### Finding the biaxial strain in its plane that gives MoS2 (single layer) a chosen mean nearest-neighbour distance

Using PBEsol in GPAW 26.7.0, we look for the biaxial strain in its plane at which MoS2 (single layer) has a mean nearest-neighbour distance of 2.4019 Å, give or take 0.0005 Å. The workflow can run calculations only at 0, +0.5, +1 and +1.5 %.

Our first setting is 0 %. The result is 2.3914 Å. So far the result is too low, and stretching a crystal usually moves its atoms apart. The search therefore moves to +1 %, on the side that corrects this, and obtains 2.3982 Å. From a straight line through the last two points, the target should lie near +1.54 %. The nearest setting we can use is +1.5 %, and it gives 2.4017 Å. That is close enough to 2.4019 Å to fall within the tolerance, and the search stops after three runs.

Here is the full list of runs, kept in the same order as they were made.

```
strain (%)  mean nearest-neighbour distance (Å)
0                                        2.3914
1                                        2.3982
1.5                                      2.4017
```